# Target volume per atom for TaNb3Se8 (P2/m): search over strain along [100] under uniaxial stress

The aim is to find the strain along [100] under uniaxial stress at which TaNb3Se8 (P2/m) has a volume per atom of 21.300 Å³, to within 0.020 Å³. Calculations use PBEsol in the unnamed code. The available runs cover -1.5, -0.75, 0, +0.75 and +1.5 % and no other settings.

A first run at -0.75 % yields 21.213 Å³. Setting +0.75 % is tried next and gives 21.386 Å³. The choice follows from the last result being too low, since stretching a crystal usually gives it more volume. From the last two runs, a linear estimate gives 0.00 %. At 0 %, the closest available setting, the result is 21.300 Å³. That meets the target of 21.300 Å³ within the tolerance. The search ends after three runs.

The runs from this report are summarised below in the order they were made.

| strain (%) | volume per atom (Å³) |
|---|---|
| -0.75 | 21.213 |
| 0.75 | 21.386 |
| 0 | 21.300 |